# Setting the share of C replaced by Ge to hit a target mean nearest-neighbour distance for SiC (wurtzite)

To find the share of C replaced by Ge that gives SiC (wurtzite) a mean nearest-neighbour distance of 1.9704 Å (within 0.0300 Å), I ran SIESTA with LDA at several settings. Keep in mind that the settings are limited to 0, 33.3, 66.7, 83.3 and 100 %.

At 100 %, the result was 2.3872 Å. The value from the first run was too high, and that run already used an extreme setting. So the search can only go one way. 66.7 % comes next and gives 2.0635 Å. The value moved the right way but didn't get there. So I pushed on to 33.3 %, which gave 1.9809 Å. This lies within the tolerance of the target. The search took three runs.

For reference, this is the full list of runs in the order they were done.

\begin{tabular}{lr}
\hline
share replaced (\%) & mean nearest-neighbour distance (Å) \\
\hline
100 & 2.3872 \\
66.7 & 2.0635 \\
33.3 & 1.9809 \\
\hline
\end{tabular}